## A search of crystals that contain mercury for a prescribed effective electron mass

Calculations with r2SCAN in GPAW are made, one candidate after another, to find which of 10 crystals that contain mercury reaches an effective electron mass of 0.365 mₑ within 0.010 mₑ.

The band gap of each candidate, known from earlier calculations, is listed in the table below.

```
candidate                  band gap (eV)
ZnCd9Hg2S12 (Cm)                   1.288
CsHgF3 (cubic perovskite)          1.410
Cd2Hg2SeS3 (P3m1)                  0.432
Zn4HgTe5 (I-4)                     1.301
Zn3HgTe2Se2 (Cm)                   0.754
AgHgSI (Pmma)                      1.615
Be5HgTe6 (Cm)                      1.981
Zn5HgSe6 (Pm)                      1.161
Zn2Cd9HgS12 (Cm)                   1.494
HgPb3Se2S2 (Cm)                    0.661
```

For crystals that contain mercury, previous results indicate that the effective electron mass is mostly larger where the band gap is larger. The choice of the next candidate is based on this trend. The search begins with HgPb3Se2S2. Its effective electron mass is calculated to be 0.325 mₑ. As the result falls short of the target, the next candidate should have a larger band gap. Zn3HgTe2Se2, with 0.754 eV, gives 0.090 mₑ. This runs counter to the guiding tendency: Zn3HgTe2Se2 is further from the target than before. The band gap accounts for the result only in part, and the search continues. As the result falls short of the target, the next candidate should have a larger band gap. Be5HgTe6, with 1.981 eV, gives 0.373 mₑ. Since this result is within the tolerance, the crystal in question is the one looked for.